I looked for a crystal among 12 crystals that contain silicon whose band gap is 1.04 eV to within 0.20 eV, computing one at a time with r2SCAN+D3(BJ) in GPAW 26.7.0. All structures had been relaxed with PBEsol before these runs.

Known mean atomic mass of each candidate:

```
candidate      structure  mean atomic mass (u)
Ge2SiN4            I-42d                    33
SiGe3              P-4m2                    61
Si3N4              Fd-3m                    20
SiGeN2O               Cc                    29
BaLaSi4             P2/m                    65
Ba3Al3SiGe2H3         R3                    56
BaAlSiH             P3m1                    48
Si2Sn               P3m1                    58
Mg2SiO4           spinel                    20
Si2Ge3C             Imm2                    48
BeSiP2               R3m                    25
SiGe4SnN8            R3m                    39
```

Among crystals that contain silicon, those with a higher mean atomic mass have mostly had a smaller band gap in earlier results. That guides which candidate to try.

Starting with Si3N4: 4.04 eV.

Too high. A higher mean atomic mass should help, so BaAlSiH (48 u) comes next and yields 0.90 eV.

That is the one, so no further candidates need to be checked.